Search over strain along [001] under uniaxial stress for a given uniaxial stress in Cu2ZnSnS4 (I-42m)

Calculations with MACE-MPA-0+D3(BJ) in MACE serve to determine the strain along [001] under uniaxial stress at which Cu2ZnSnS4 (I-42m) reaches a uniaxial stress of -0.31 GPa, within 0.06 GPa. Calculations can be carried out only at the following settings: -1.6, -0.8, +0.8 and +1.6 %.

At +0.8 %, the first run gives 0.32 GPa. So far the result is too high, and more stretching needs more tensile stress. This points to -1.6 % as the next setting, which yields -0.62 GPa. A straight line through the last two runs reaches the target at about -0.81 %. The nearest available setting is -0.8 %, which gives -0.31 GPa. The search is complete, since this value is within the tolerance.